Task: determine the thickness of a film with (001) faces for which the density of states near the Fermi level of TiSi2 (Cmcm) equals 0.69 states/eV per atom to within 0.02 states/eV per atom, using revPBE calculations in SIESTA. The geometries used here come from relaxations with LDA. Only 3.5, 5.3, 7.1 and 8.8 Å may be used as settings for the runs.

Run 1 at 8.8 Å: 0.33 states/eV per atom.

Since the first run was already at an end of the range and came out too low, all remaining settings lie on one side. 5.3 Å is next and gives 0.48 states/eV per atom.

Continuing in the same direction, at 3.5 Å the result is 0.68 states/eV per atom.

That lies within the tolerance, and the search is complete after three runs.